## Setting the mean nearest-neighbour distance of ZnO (wurtzite) through the biaxial strain in the (0001) plane

At which biaxial strain in the (0001) plane does the mean nearest-neighbour distance of ZnO (wurtzite) reach 1.976 Å, within 0.001 Å? PBEsol calculations in ABINIT answer this. Calculations are available only at the following settings: -1, 0, +1 and +2 %.

A first run is made at +2 %. It gives 1.983 Å.

The value so far is too high. Since stretching a crystal usually moves its atoms apart, the next run uses +1 %, which gives 1.976 Å. The value falls inside the tolerance around the target, 1.976 Å, and the search ends.